Among 13 crystals of space group R3m that contain selenium, which has an elastic constant C33 of 66.2 GPa? We accept a deviation of 3.0 GPa. The elastic constant C33 comes from PET-OMAD-S calculations in UPET, one candidate at a time.

The table below shows the formation energy of each candidate, as found in earlier calculations.

| candidate | formation energy (eV/atom) |
|---|---|
| SnPbTeSe | -0.4037 |
| Zn8Hg2Te4SeS5 | -0.4872 |
| PtPbTeSe | -0.2440 |
| MgPbTeSe | -0.7141 |
| Sn4Se3S5 | -0.3992 |
| ScAgSeS | -1.1362 |
| MgSnTeSe | -0.6675 |
| Zn4CdSeS4 | -0.7309 |
| Cd2Hg2Te3Se | -0.2706 |
| Mg3BeSeS3 | -1.1933 |
| Zn2SeS | -0.7399 |
| MgSnSeS | -0.8640 |
| ScSbSe3 | -0.4856 |

A guide for crystals of space group R3m that contain selenium: when the formation energy is higher, the elastic constant C33 is mostly lower. Earlier results show this. The first calculation, for MgSnSeS, gives an elastic constant C33 of 96.5 GPa. The result exceeds the target, so a higher formation energy is needed. Zn8Hg2Te4SeS5 has -0.4872 eV/atom and gives 113.8 GPa. The result for Zn8Hg2Te4SeS5 went the wrong way. The formation energy does not fully control the result. The search continues. We need to come down, so we choose Cd2Hg2Te3Se, whose formation energy is higher, at -0.2706 eV/atom. This gives 67.3 GPa. So this crystal is the one. The search took three runs.